My aim was to find the biaxial strain in the (110) plane for which the band gap of Rb2Se (antifluorite) comes to 1.784 eV with an accuracy of 0.005 eV. I did this with PBE in VASP. I could only run the calculations at 0, +0.8, +1.6 and +2.4 %.

My first run, at +0.8 %, gave 1.757 eV. The first result was too low. To see which direction would bring it up, I also calculated at +2.4 % and got 1.695 eV. I drew a straight line through my last two results, which crosses the target near +0.10 %. The nearest setting available was 0 %, giving 1.786 eV. The result is within the tolerance, which ended the search after three runs.